The aim of this search is to identify, among 12 crystals that contain gold, one whose maximum zone-centre phonon frequency without LO shift equals 280.7 cm⁻¹ to within 20.0 cm⁻¹. Each candidate was calculated individually with UPET at the PET-OMAD-S level. The following table gives the known mean atomic mass for every candidate.

```
candidate	mean atomic mass (u)
AuPd2Te6 (P-31m)	130.60
CuAuSn2 (P-3m1)	124.48
AuCSN (R3m)	63.76
In3Au2Sb (R3m)	143.36
AuPt3 (Cu3Au type)	195.55
Ag2AuSb2 (Aea2)	131.25
Na4Au2CS (Amm2)	66.25
CuAu2Sn3 (R-3c)	135.60
Na2InAuP2 (P-4m2)	69.95
Ag3AuSn4 (P2/m)	124.43
NbAu2 (I4/mmm)	162.28
HfAlAu2 (Heusler)	149.85
```

For crystals that contain gold, earlier calculations indicate that the maximum zone-centre phonon frequency without LO shift is mostly lower where the mean atomic mass is higher. This relation informed the order in which candidates were examined.

The calculation for CuAu2Sn3, the first candidate, gives 206.3 cm⁻¹. The value lies below the target. The next candidate, AuPd2Te6, has a lower mean atomic mass of 130.60 u and yields 176.3 cm⁻¹. The result for AuPd2Te6 moved away from the target, contrary to the rule of thumb, so the mean atomic mass is evidently not the only factor. Since the result is too low, a candidate with a lower mean atomic mass was selected, namely Ag3AuSn4 (124.43 u), which gives 190.0 cm⁻¹. Since the result is too low, a candidate with a lower mean atomic mass was selected, namely Na2InAuP2 (69.95 u), which gives 275.9 cm⁻¹. This crystal meets the requirement, and no further candidates were examined.